**Tuning the lattice parameter a of Si11Ge3C2 (Cm) by share of Ge replaced by Sn**

The workflow varies the share of Ge replaced by Sn for Si11Ge3C2 (Cm). It stops when the calculated lattice parameter a is within 0.0600 Å of 25.9845 Å. All runs use MACE-MPA-0 in MACE 0.3.16. Runs are possible only at the following settings: 0, 33.3, 66.7 and 100 %.

The first run is at 100 %. It gives 26.8141 Å. An extreme setting was used first. Its result is too high. This leaves the settings on one side only. The workflow selects 33.3 % from them and obtains 26.0081 Å. The result matches the target of 25.9845 Å within the tolerance. No further runs are needed.